Among 16 crystals that contain lutetium, one with an elastic constant C11 of 243.1 GPa (tolerance 8.0 GPa) is sought. Each candidate is calculated in turn with SevenNet-l3i5 in SevenNet 0.13.0. The table lists the volume per atom of every candidate, as known from earlier calculations.

| candidate | structure | volume per atom (Å³) |
|---|---|---|
| La2LuScO6 | P-6m2 | 15.75 |
| La2LuScO6 | R3 | 16.35 |
| Lu3GaInN5 | R3m | 12.56 |
| Lu2AlGaO6 | R3 | 11.39 |
| LuTeF | R-3m | 23.54 |
| Lu4Zn2CuIr | R-3m | 20.16 |
| LuAlIn2O6 | R3 | 12.02 |
| LuGa3O6 | R3 | 10.91 |
| LuNbSiGeO8 | I-4m2 | 11.55 |
| Lu3GaO6 | R3 | 12.66 |
| LuPd4P2 | P4_2/mnm | 16.22 |
| LuY2ScO6 | P-6m2 | 14.36 |
| LuAu | CsCl type | 22.06 |
| LuYBi2O6 | P3m1 | 14.56 |
| LuScAl2O6 | P-3m1 | 11.00 |
| LuNbGe2O8 | I-4m2 | 12.02 |

For crystals that contain lutetium, earlier results link a larger volume per atom mostly to a lower elastic constant C11. The next candidate is picked accordingly.

The first run, for Lu2AlGaO6, gives 297.4 GPa. Above the target, so a larger volume per atom is needed: LuY2ScO6, at 14.36 Å³, gives 242.6 GPa. The result meets 243.1 GPa within the tolerance, and this crystal is the one looked for.